The task is to find the pressure at which the lattice parameter a of Ge2SnPb5C4 (P3m1) reaches 3.610 Å, within 0.002 Å. This is determined by calculations with PBEsol in VASP 6.6.1. Settings other than 0, 0.5, 1 and 2 GPa cannot be run.

A first calculation at 0 GPa yields 3.650 Å. Given that the present value is too high and that pressure usually shortens the lattice parameters, the appropriate next setting is 0.5 GPa. It gives 3.642 Å. A straight line through the last two runs reaches the target at about 2.50 GPa. The nearest available setting is 2 GPa, which gives 3.610 Å. The deviation from the target is within the tolerance, which ends the search.